**Which thickness of a film with (100) faces puts the mean nearest-neighbour distance of BaAl4 (I4/mmm) where we want it**

At what thickness of a film with (100) faces does BaAl4 (I4/mmm) reach a mean nearest-neighbour distance of 2.8604 Å, to within 0.0006 Å? Calculations with PBE in GPAW can settle this. For this one, runs can be done at 6.9, 9.1, 11.4 and 13.7 Å and nowhere in between.

I started at 13.7 Å, which gives 2.8585 Å. Since the opening run sat at an extreme of the available settings and fell short, there is only one direction left to go. The next choice is therefore 9.1 Å, which gives 2.8622 Å.

Between 9.1 Å and 13.7 Å the value crosses the target, so 11.4 Å is next. It comes out at 2.8601 Å. That meets the target within the tolerance, and the search ends here.